The task: find, among 9 crystals of space group R3m, a crystal whose volume per atom is 10.0 Å³, within 0.9 Å³. Each candidate gets its own SevenNet-0+D3(BJ) calculation in SevenNet.

Below we list the mean atomic mass of the candidates, known beforehand.

| candidate | mean atomic mass (u) |
|---|---|
| Zn5Cd2Te6S | 96 |
| CuI | 95 |
| HfSi6C7 | 31 |
| SiC | 20 |
| MgHgTe2 | 120 |
| LaYGeI2 | 111 |
| CaHfO2F2 | 48 |
| InSbTeSe2 | 104 |
| WSeS | 98 |

Earlier results for crystals of space group R3m show that those with a higher mean atomic mass mostly have a larger volume per atom. We use this to guide the choice.

For Zn5Cd2Te6S, our first candidate, the volume per atom is 28.6 Å³.

Since the value lies above the target, we move to a lower mean atomic mass and take HfSi6C7, at 31 u. It yields 11.0 Å³.

Linear estimate: a mean atomic mass of about 27 u. Among the remaining crystals, SiC (20 u) comes nearest, and its result is 10.3 Å³.

The result lies within the tolerance of the target, which makes this the crystal we seek.